This search goes through 9 crystals of three elements to find one with a band gap of 2.4 eV, within 0.2 eV. The band gap is calculated for one candidate at a time, using PBEsol in ABINIT 10.8.3.

The table below gives the mean atomic mass of each candidate, which is known beforehand.

| candidate | structure | mean atomic mass (u) |
|---|---|---|
| PtRhSi | half-Heusler | 109 |
| K2PdF4 | I4/mmm | 37 |
| Li3NbO4 | Pnma | 22 |
| LaTiO3 | cubic perovskite | 47 |
| In2BP3 | Imm2 | 56 |
| Al7GaN8 | Pmm2 | 23 |
| Li8ZrO6 | R-3 | 16 |
| MgSeO | R3m | 40 |
| Si7GeSn2 | Imm2 | 51 |

For crystals of three elements, earlier results suggest that the mean atomic mass and the band gap tend to move in opposite directions: a higher mean atomic mass mostly means a smaller band gap. That guides which candidate to try.

First up is MgSeO, with a band gap of 0.0 eV.

Too low, so the next candidate should have a lower mean atomic mass. We take Li8ZrO6 (16 u) and get 5.0 eV.

From the last two results, a straight line suggests a mean atomic mass of about 28 u. Among the remaining crystals, Al7GaN8 with 23 u is closest. It gives 3.1 eV.

That is too high, so we pick a crystal with a higher mean atomic mass next: K2PdF4, whose mean atomic mass is 37 u. It gives 0.0 eV.

After four runs, the search ends without a hit. The results and the search rule point to a mean atomic mass between 23 u and 37 u for the crystal we are after, and no candidate left on the list sits there. Closest result: Al7GaN8, with 3.1 eV.